### Locating a prescribed Young's modulus among crystals of space group P-62m that contain lead

Task: among 8 crystals of space group P-62m that contain lead, find one with a Young's modulus of 39.06 GPa (tolerance 3.00 GPa). Method: PET-OMat-S, in UPET, one candidate per run. The table lists the formation energy of each candidate as obtained in earlier calculations.

\begin{tabular}{lr}
\hline
candidate & formation energy (eV/atom) \\
\hline
Li6CoPb2 & -0.01 \\
ThNiPb & -0.37 \\
ThIrPb & -0.61 \\
LiMg10Pb & -0.02 \\
ThCoPb & -0.26 \\
ThPtPb & -0.77 \\
Mg10InPb & -0.03 \\
Mg10ZnPb & -0.01 \\
\hline
\end{tabular}

Trend for crystals of space group P-62m that contain lead from earlier results: higher formation energy, mostly lower Young's modulus. The candidates are chosen accordingly. First, ThCoPb. Result: 102.56 GPa. Since the last result is too high, the next candidate has a higher formation energy: Li6CoPb2, at −0.01 eV/atom, giving 37.03 GPa. This meets the target of 39.06 GPa, so the search ends with this crystal.